A target band gap among crystals of space group R32

The search covers 14 crystals of space group R32 and stops at one whose band gap is 1.567 eV, within 0.100 eV. Calculations use PW91 in SIESTA, one candidate per run. These calculations start from structures relaxed with another method, PBE.

The mean atomic mass of each candidate is already known and is listed below.

| candidate | mean atomic mass (u) |
|---|---|
| SrGeSe3 | 79.4 |
| NaLiNb2Se6 | 69.0 |
| BaHfTi2O6 | 50.8 |
| SrGeS3 | 51.3 |
| GaInO3 | 46.5 |
| SrSc2SnO6 | 39.2 |
| BaZrAl2O6 | 37.9 |
| SrLa2SnO6 | 58.0 |
| SrLu2SnO6 | 65.2 |
| HfTi2PbO6 | 57.7 |
| SrGeO3 | 41.6 |
| SrZrAl2O6 | 32.9 |
| SrAl2SnO6 | 35.6 |
| SrSnBi2O6 | 72.0 |

In crystals of space group R32, the band gap is mostly smaller when the mean atomic mass is higher, as earlier results show. The search uses this trend to pick candidates.

Calculation of SrSnBi2O6 comes first and gives 0.698 eV.

The result is too low, so the next candidate has a lower mean atomic mass: SrLa2SnO6, with 58.0 u. It gives 1.634 eV.

The value meets the target 1.567 eV within the tolerance, so this crystal is the result of the search.